### Biaxial strain in the (001) plane and the birefringence of KNbO3 (P4mm)

This section asks one question. What biaxial strain in the (001) plane gives KNbO3 (P4mm) a birefringence of -0.3429, within 0.0040? Runs with PBE in VASP 6.6.1 settle it. We can compute results at -2.4, -1.6, -0.8 and 0 %, and at no other setting.

At 0 %, the first run yields -0.3246. The search started from an extreme setting. That run gave a value that was too high. All remaining settings therefore lie on one side. The next choice was -1.6 %, which gave -0.3677. Drawing a straight line through the last two results gives about -0.68 %. The run at -0.8 %, the nearest setting, yields -0.3447. This is within the tolerance, and the search ends.